Which of 8 crystals that contain hafnium has a minimum direct gap of 0.709 eV, within 0.040 eV? To answer this, the minimum direct gap is calculated for one candidate at a time with SCAN in VASP. The calculations start from structures previously relaxed with PBE+D3(BJ). The mean atomic mass is already known for every candidate and is listed below.

| candidate | mean atomic mass (u) |
|---|---|
| HfPtSe4 (P2/m) | 115 |
| HfSn3Se8 (P-3m1) | 97 |
| Hf2P3I3 (Pm) | 104 |
| HfSnSe2S2 (P-3m1) | 87 |
| ZrHf2S6 (C2/m) | 71 |
| HfS2 (CdI2 type) | 81 |
| HfSeS (P-3m1) | 97 |
| HfSeS (P2/m) | 97 |

For crystals that contain hafnium, earlier results indicate that the minimum direct gap is mostly smaller where the mean atomic mass is higher. This trend guides the choice.

As a starting point, HfS2 is calculated, giving a minimum direct gap of 2.094 eV. This is too high, so a crystal with a higher mean atomic mass comes next: HfPtSe4, whose mean atomic mass is 115 u. It gives 0.716 eV. The result matches the target of 0.709 eV within the tolerance, so this is the crystal that was looked for.